The aim was to find the biaxial strain in the (001) plane for which Hf2Au (I4/mmm) has a minimum optical phonon frequency of 76.83 cm⁻¹, to a tolerance of 1.00 cm⁻¹. Calculations were carried out with PBE in VASP 6.6.1. Runs are available at 0, +1.5, +3 and +4.5 % and at no other settings.

The first calculation, at 0 %, gave 79.78 cm⁻¹.

An extreme setting was used for the first run, and its value exceeded the target. The remaining candidates therefore all lay to one side of it. Moving to +3 % gave 71.52 cm⁻¹.

From a linear estimate through the last two runs, the target should be reached at roughly +1.1 %. At +1.5 %, the closest accessible setting, the value was 74.22 cm⁻¹.

No setting met the tolerance. The target of 76.83 cm⁻¹ lies between the results for 0 % and +1.5 %, which are neighbouring settings, but neither result is close enough. The nearer of the two is +1.5 %, with 74.22 cm⁻¹, and linear interpolation between them places the target at about +0.8 %.